We look for a crystal with a volume per atom of 19.791 Å³, give or take 0.600 Å³, among 12 crystals that contain bismuth. The calculations use PET-OMat-S in UPET and are done for one candidate at a time.

To guide the search, we use the mean atomic mass of each candidate, which is already available:

| candidate | mean atomic mass (u) |
|---|---|
| Li2AuBi (F-43m) | 105 |
| BiSb3 (Fm-3m) | 144 |
| Ce2BiO2 (I4/mmm) | 104 |
| AlB3Bi2As2 (Cm) | 78 |
| Ga3InBi2N6 (P31m) | 69 |
| VAlBi (P3_112) | 96 |
| Cs3KAg2Bi2 (Pm) | 134 |
| KHf2BiO6 (Amm2) | 70 |
| LaIn2BiO6 (P-3m1) | 67 |
| InBi (Immm) | 162 |
| BiVO4 (I4_1/a) | 54 |
| LiCuBi (half-Heusler) | 93 |

We can be guided by a trend seen before in crystals that contain bismuth: those with a higher mean atomic mass mostly have a larger volume per atom.

For the first candidate, Ce2BiO2, we obtain a volume per atom of 21.319 Å³. Too high. We therefore choose LiCuBi, whose mean atomic mass is lower (93 u), and find 21.416 Å³. Here the guide fails, since LiCuBi moved away from the target. The mean atomic mass is only part of the story, so we keep searching. Since the value is too high, we look for a lower mean atomic mass. AlB3Bi2As2, at 78 u, gives 19.741 Å³. Since this crystal meets the target, the search is finished after three runs.